The aim is to find, among 10 crystals of space group P31m that contain arsenic, one with a density of 5.2 g/cm³ to within 0.1 g/cm³. Each candidate is calculated in turn with PBEsol in VASP 6.6.1. For every candidate, the mean atomic mass is known beforehand and given below.

| candidate | mean atomic mass (u) |
|---|---|
| Al6AsN5 | 25.6 |
| Ga6As5N | 67.2 |
| Al5GaAs2N4 | 34.2 |
| Al2Ga3InAs6 | 69.0 |
| Al2Ga3InAs3N3 | 53.7 |
| Al6As5N | 45.9 |
| Al6Sb3AsP2 | 55.3 |
| In6As5N | 89.8 |
| AlGa3In2As6 | 76.3 |
| Sr3Zn6SbAs5 | 76.8 |

Among crystals of space group P31m that contain arsenic, a higher mean atomic mass has mostly gone with a higher density in earlier results, and the search uses this as a guide.

First, In6As5N: the result is 5.8 g/cm³. This is too high, so the next candidate has a lower mean atomic mass: AlGa3In2As6, with 76.3 u. It gives 5.2 g/cm³. This crystal falls within the tolerance and is therefore the match. The search took two runs.